In this example, runs with rev-vdW-DF2 in VASP are made at different settings of strain along [001] under uniaxial stress until the band gap of BaP2H4O4 (Ccce) lies within 0.004 eV of 4.923 eV. For this question, the available settings are -1, -0.5, 0, +0.5 and +1 % only.

A first calculation at -0.5 % gives 4.980 eV.

This is too high. One run does not show which direction to take, so a second run is made at -1 %, giving 5.001 eV.

From a linear estimate based on the last two runs, the target should be reached at roughly +0.86 %. The nearest available setting is +1 %, so the next run is made there. It gives 4.921 eV.

This agrees with the target of 4.923 eV to within the tolerance, which ends the search after three runs.